## Finding the biaxial strain in the (11-20) plane that gives In6Ni3Ag (P3m1) a target volume per atom

For In6Ni3Ag (P3m1), the volume per atom should come to 17.9 Å³, within 0.1 Å³. Calculations with PBEsol in VASP 6.6.1 determine the biaxial strain in the (11-20) plane needed. Calculations are available only at the following settings: -3.6, -2.4, -1.2 and 0 %.

At 0 %, the result is 18.3 Å³. The value so far is too high. Since stretching a crystal usually gives it more volume, the next run moves to −1.2 %, which gives 18.1 Å³. From the last two runs, a linear estimate gives about −2.4 %. The closest available setting, −2.4 %, yields 17.9 Å³. The search is complete, since the result now meets the target of 17.9 Å³ within the tolerance. It used three runs.